Using PBE in CP2K 2026.2, we searched for the biaxial strain in the (0001) plane at which the band gap of NaYSe2 (R-3m) came to 1.703 eV, within 0.010 eV. Calculations could be done only for the settings -2.4, -1.6, -0.8 and 0 %, and no values between or beyond these were available.

At 0 %, the first calculation gave 1.924 eV. The value from the first run was too high, and that run had been made at one end of the range of settings. This left only settings on one side, and of these -1.6 % was run next, giving 1.780 eV. A linear estimate from the last two runs put the target at about -2.46 %. The closest setting available was -2.4 %, and the run there gave 1.700 eV. As this was close enough to 1.703 eV, the search was finished.